The density of crystals that contain aluminium and the choice of a crystal

Which of 12 crystals that contain aluminium reaches a density of 3.817 g/cm³, within 0.200 g/cm³, is settled by calculation. With WC in SIESTA, the candidates are treated one at a time.

The mean atomic mass is already known for all candidates. It is listed in the following table.

| candidate | structure | mean atomic mass (u) |
|---|---|---|
| MgAlSbTe | R3m | 75.16 |
| AlGaIn2P4 | Pm | 56.28 |
| KAlGe | P4/nmm | 46.24 |
| Lu2ScAlO6 | R3 | 51.79 |
| AlGa2SbAs2N2 | P3m1 | 58.26 |
| LiAlO2 | P4_12_12 | 16.48 |
| Al2Ni2Cu3Ag3 | Pm | 68.56 |
| ScAlGaInS6 | R3 | 44.88 |
| AlGaAsN | P3m1 | 46.41 |
| Ta2Al3Co | R-3m | 83.63 |
| Lu2Al3In3 | Pmm2 | 96.92 |
| Al2GaSb2N | P3m1 | 63.54 |

Within crystals that contain aluminium, earlier results show a higher mean atomic mass mostly paired with a higher density, and this is what guides the choice here. Starting with LiAlO2, we find a density of 2.576 g/cm³. The result lies below the target. We therefore turn to a crystal with a higher mean atomic mass, namely ScAlGaInS6 (44.88 u), and obtain 3.790 g/cm³. With this, the crystal that matches the target of 3.817 g/cm³ has been found.